Using PBEsol in VASP, I searched for the biaxial strain in the (010) plane that gives ZnHgS2 (Cm) a volume per atom of 22.25 Å³, within 0.03 Å³. The available settings are -1.5, -0.75, 0, +0.75 and +1.5 %, and I have no runs between them.

The run at −1.5 % comes first and gives 21.88 Å³. So far the result is too low, and stretching a crystal usually gives it more volume. I therefore tried −0.75 % next and got 22.03 Å³. A linear estimate from the last two runs puts the target near +0.35 %, so I run at 0 %, the closest available setting. It gives 22.19 Å³. The last step went the right way but not far enough, so I go on to +0.75 %. It gives 22.35 Å³. Between 0 % and +0.75 % there is no further setting to try, and the target of 22.25 Å³ lies between their results. Neither result is within the tolerance, so I report the closer one, 0 %, with 22.19 Å³. Linear interpolation suggests the target would be reached at about +0.28 %.